To find which of 15 crystals that contain sulfur reaches a band gap of 1.07 eV within 0.10 eV, the candidates are calculated one after another with GPAW 26.7.0 at the HSE06@PBE level. The geometries entering these calculations stem from an earlier relaxation with r2SCAN+D3(BJ).

The table below gives the mean atomic mass of each candidate, which is known beforehand.

| candidate | structure | mean atomic mass (u) |
|---|---|---|
| Al2SeS | R3m | 41 |
| GaSb3Te2SeS3 | Cm | 87 |
| Ga2TeS2 | I4_1md | 66 |
| MoSeS | P6_3mc | 69 |
| WMoSe2S2 | Cm | 84 |
| Zn3Bi2S2Cl8 | C2/m | 64 |
| HfSeS | P-3m1 | 97 |
| WMo3S12 | P4 | 54 |
| W4Se5S3 | P3m1 | 102 |
| Ga4Tl4Se7S | P3m1 | 105 |
| GaS | P6_3/mmc | 51 |
| In3Se2S | Cm | 89 |
| InBiS3 | Cm | 84 |
| SCl | Aea2 | 34 |
| HfPt2S6 | P-31m | 85 |

The choice of candidates was guided by earlier results for crystals that contain sulfur, in which a higher mean atomic mass is mostly accompanied by a smaller band gap.

Beginning with InBiS3, one obtains a band gap of 1.91 eV. As the result exceeds the target, the search turns to a crystal with a higher mean atomic mass, namely W4Se5S3 (102 u), and obtains 1.16 eV. This value matches the target of 1.07 eV within the tolerance, so this crystal is the one sought.